The strain along [001] under uniaxial stress at which Pb5Se4S (Immm) reaches a target density

At which strain along [001] under uniaxial stress does the density of Pb5Se4S (Immm) come to 7.743 g/cm³, within 0.007 g/cm³? We determine this with PBE in VASP 6.6.1. Calculations are possible at 0, +1.2, +2.4 and +3.6 % and at no intermediate or further settings.

The first run, at +1.2 %, gives 7.764 g/cm³. The current result is too high. It is known that stretching a crystal usually lowers its density. The search accordingly steps to +3.6 %, where the value becomes 7.694 g/cm³. Drawing a straight line through the last two results, we expect the target at about +1.9 %. The nearest setting, +2.4 %, yields 7.729 g/cm³. Neither +1.2 % nor +2.4 % gives a result within the tolerance, although the target of 7.743 g/cm³ lies between them and no setting exists in between. The nearest result belongs to +2.4 %, with 7.729 g/cm³, and a straight line through both results meets the target at approximately +1.9 %.